Looking among crystals that contain titanium for a given formation energy

I go through 11 crystals that contain titanium one by one, calculating the formation energy with MACE-MPA-0 in MACE 0.3.16, until one is within 0.10 eV/atom of -0.53 eV/atom. From earlier calculations I already have the mean nearest-neighbour distance of each candidate:

| candidate | mean nearest-neighbour distance (Å) |
|---|---|
| Ti4Pt4Si3Ge (P-43m) | 2.55 |
| TiP (rock salt) | 2.46 |
| SrMgHfTiO6 (Pmmm) | 2.14 |
| TiTaSi4 (F222) | 2.57 |
| TiNbO4 (Cmmm) | 2.01 |
| HfTiZnPd (P4/mmm) | 2.79 |
| TiBiO3 (R3m) | 2.05 |
| ZrTiGe2O6 (P4mm) | 2.01 |
| La2Ti2SeO5 (P4/mmm) | 2.21 |
| Ti2Co3Pt3 (R-3m) | 2.67 |
| TiS2 (Pca2_1) | 2.40 |

Earlier results for crystals that contain titanium show that those with a larger mean nearest-neighbour distance mostly have a higher formation energy. I use this to choose the next candidate.

First candidate: La2Ti2SeO5. Its formation energy comes out as -2.89 eV/atom.

Too low. I switch to a larger mean nearest-neighbour distance, choosing Ti2Co3Pt3 at 2.67 Å: -0.57 eV/atom.

That is the one. I stop here.